Which biaxial strain in the (001) plane gives WSnO5 (Pm) a density of 6.61 g/cm³ within 0.02 g/cm³? Runs with r2SCAN in the unnamed code answer this. Runs are possible only at -1.6, -0.8, 0, +0.8 and +1.6 %.

At 0 % the value is 6.72 g/cm³.

It is known that stretching a crystal usually lowers its density. With the value too high, this favours +0.8 %, which gives 6.62 g/cm³. The search is complete after two runs, as this result lies within tolerance.